Which share of Cl replaced by I gives CsCl (CsCl type) the mean nearest-neighbour distance I wanted

I wanted to find the share of Cl replaced by I at which CsCl (CsCl type) has a mean nearest-neighbour distance of 3.84 Å, give or take 0.02 Å, and used PBEsol in Quantum ESPRESSO 7.5 to get there. I can only run the calculations at 0, 25, 50, 75 and 100 %, so the answer has to come from one of those settings.

My first run was at 25 %, which gives 3.64 Å. This is below the target, but one run isn't enough to know where to go, so the second run was at 75 %, giving 3.83 Å. That falls inside the tolerance, and the search took two runs in total.